The task is to find which of 17 crystals that contain antimony has a density of 5.260 g/cm³, within 0.080 g/cm³. The density is calculated for one candidate at a time with PET-MAD-S 1.6 in UPET. For all candidates the mean atomic mass is available in advance:

```
candidate       structure  mean atomic mass (u)
AlIn3Sb2P2           Amm2                    85
ZnSiSb2              P3m1                    84
CaCd2SbP             P3m1                    84
GaIn2SbP2            I4mm                    81
Ga2In2BiSbP2         P3m1                    95
AlGaInSb3            P3m1                    96
GaInSbAs               Pm                    95
Al3In2Sb2P3            Cm                    65
Cd2Sn2Sb3P             C2                   107
Al2GaIn5Sb2As6         Pm                    87
Al2In8SbAs3P6          Pm                    75
GaSb2AsP2           I-4m2                    75
SrCaCd4Sb4          P-3m1                   106
GaIn3Sb2P2           Fmm2                    90
GaSbTe2Se            Imm2                   105
Ca3SbCl3            Pm-3m                    50
In4BiSbP2            Pmm2                   106
```

The selection uses a trend from earlier results for crystals that contain antimony: where the mean atomic mass is higher, the density is mostly higher.

For GaInSbAs, the first candidate, the calculated density is 5.524 g/cm³. The result exceeds the target. The next candidate has a lower mean atomic mass: GaIn3Sb2P2 (90 u), which gives 5.237 g/cm³. This meets the target of 5.260 g/cm³, so the search ends with this crystal after two runs.